## Adjusting the strain along [001] under uniaxial stress to set the band gap of Ge3SnO8 (P2)

For Ge3SnO8 (P2), we searched for the strain along [001] under uniaxial stress yielding a band gap of 1.62 eV within 0.02 eV, with each run calculated at the PBEsol level in VASP. Runs can be carried out only at -2, -1, 0, +1 and +2 %, with no intermediate settings.

At +2 %, the initial run returns 1.43 eV. With the first run placed at one end of the range of settings and its result too low, all remaining candidates lie on a single side. Among them, +1 % comes next, and it gives 1.52 eV.

The linear estimate based on the last two runs is about −0.1 %, and the closest setting that can be used, 0 %, gives 1.62 eV. This value is within the tolerance, so the search ends after three runs.